We asked at which pressure the density of ThAu2 (P6/mmm) reaches 16.37 g/cm³, to within 0.04 g/cm³, and answered this with PBEsol calculations in the unnamed plane-wave code. The setting can take only the values 0, 1.5, 3, 4.5 and 6 GPa, and no other values were available for the calculations.

A first run at 0 GPa gives 15.82 g/cm³.

At this point the value is too low. It is known that pressure raises the density. Following this, we chose 3 GPa, which gives 16.21 g/cm³.

Fitting a straight line to the last two points gives an estimate of about 4.2 GPa. The next run is at the nearest available setting, 4.5 GPa, and gives 16.39 g/cm³.

This is within the tolerance of the target, and the search ends here.